**Matching a target maximum zone-centre phonon frequency without LO shift within crystals that contain ruthenium**

Goal: among 11 crystals that contain ruthenium, find one whose maximum zone-centre phonon frequency without LO shift is 198 cm⁻¹, allowing 9 cm⁻¹ either way. We run revPBE in SIESTA 5.4.2 for one candidate at a time.

For each candidate, the mean nearest-neighbour distance is already known from earlier calculations:

```
candidate           mean nearest-neighbour distance (Å)
GaRu (CsCl type)                                  2.645
AlRu (CsCl type)                                  2.610
Al2Ru (P-3m1)                                     2.576
IrRu (P4/mmm)                                     2.719
HfRu (CsCl type)                                  2.826
BaRu2Bi2 (I4/mmm)                                 2.929
ZnNiRu2 (P4/mmm)                                  2.620
RuSi (CsCl type)                                  2.555
Ni3Pd2RuSi3 (Amm2)                                2.363
RuMoN2 (P-3m1)                                    2.172
TiRu (CsCl type)                                  2.685
```

Earlier results for crystals that contain ruthenium show that those with a larger mean nearest-neighbour distance mostly have a lower maximum zone-centre phonon frequency without LO shift. We use that to pick the next candidate. Our first calculation is for IrRu. The result is 160 cm⁻¹. That is too low, so we pick a crystal with a smaller mean nearest-neighbour distance next: GaRu, whose mean nearest-neighbour distance is 2.645 Å. It gives 194 cm⁻¹. This is close enough to the target of 198 cm⁻¹, so the search ends with this crystal after two runs.